# Target band gap of In3AsP2 (Cm): determination of the share of In replaced by Al

The share of In replaced by Al is sought at which In3AsP2 (Cm) has a band gap of 0.599 eV within 0.100 eV. Each run is a PBEsol calculation in VASP. Settings other than 0, 33.3, 50, 83.3 and 100 % are not available.

A first run at 83.3 % yields 1.604 eV. The result exceeds the target, and one run cannot show the way, so a run at 33.3 % follows. It yields 0.958 eV.

By a straight line through the last two results, the target lies at about 6 %. Run at the nearest setting, 0 %: 0.260 eV. The search ends without a match. Settings 0 % and 33.3 % are neighbours whose results bracket 0.599 eV, yet both fall outside the tolerance. Closest is 0 %, at 0.260 eV, and a straight line between the two results meets the target near 16 %.